Searching among crystals of space group Amm2 for a chosen minimum optical phonon frequency

Which of 13 crystals of space group Amm2 has a minimum optical phonon frequency of 55.70 cm⁻¹, within 3.00 cm⁻¹? To answer this, the minimum optical phonon frequency of one candidate after another is calculated with PET-OMat-S in UPET.

The bulk modulus of each candidate is already known from earlier calculations and is listed in the table below.

| candidate | bulk modulus (GPa) |
|---|---|
| FeCo9 | 103.7 |
| IrRu5WMo | 277.7 |
| TaNb2WP4 | 196.6 |
| MnFeNi9Pd | 182.4 |
| Al3CoCuRu | 159.3 |
| Ti3CoPd2Ge3 | 149.7 |
| Fe2CoPd3 | 142.5 |
| La2Ga4FeNi | 74.2 |
| Co5IrWMo | 254.6 |
| TiCrH | 169.3 |
| MnFeNi5Pd | 171.8 |
| MgZn2CdS4 | 60.7 |
| RhRu11 | 292.6 |

Among crystals of space group Amm2, a higher bulk modulus has mostly gone together with a higher minimum optical phonon frequency in earlier results, and the search uses this as a guide. For Al3CoCuRu, the first candidate, the result is 121.78 cm⁻¹. The value is above the target. The next candidate therefore has a lower bulk modulus: La2Ga4FeNi, at 74.2 GPa, gives 59.92 cm⁻¹. A straight line through the last two results puts the target at a bulk modulus of about 68.4 GPa. Of the crystals left, MgZn2CdS4 comes nearest (60.7 GPa), and it gives 56.62 cm⁻¹. This crystal meets the requirement, and the search is complete after three runs.